Finding the pressure that gives TaNb2N3 (Immm) the wanted lattice parameter c

So, for TaNb2N3 (Immm), we're looking for the pressure where the lattice parameter c comes out at 9.24 Å, within 0.01 Å. Each run is a PBEsol calculation in VASP 6.6.1. Before guessing, remember that the setting can only be 0, 1.5, 3 and 6 GPa, because those are the runs we are able to do.

The first run, at 0 GPa, gives 9.30 Å. Here is the reasoning. The value is too high, and pressure usually shortens the lattice parameters. Following that, we pick 1.5 GPa and get 9.28 Å. Still short of the target after that step, so the next run goes further, to 3 GPa. It gives 9.27 Å. A linear estimate from the last two runs points to about 7.5 GPa. Taking the nearest available setting, 6 GPa, we get 9.24 Å. Here the result is inside the tolerance, and the search is done after four runs.